At which thickness of a film with (100) faces does the band gap of Sc3InN4 (I4/mmm) come to 1.260 eV, within 0.008 eV? We determine this with PBEsol in Quantum ESPRESSO 7.5. Calculations are possible at 4.5, 6.8, 9 and 11.3 Å and at no intermediate or further settings.

The search begins at 6.8 Å, where the result is 1.289 eV. This lies above the target, and a single run does not show which way to go, so we make a second run at 4.5 Å, which gives 1.377 eV. This moves away from the target, so the next run lies on the other side, at 9 Å. It gives 1.255 eV. The value falls within the tolerance, and the search concludes here.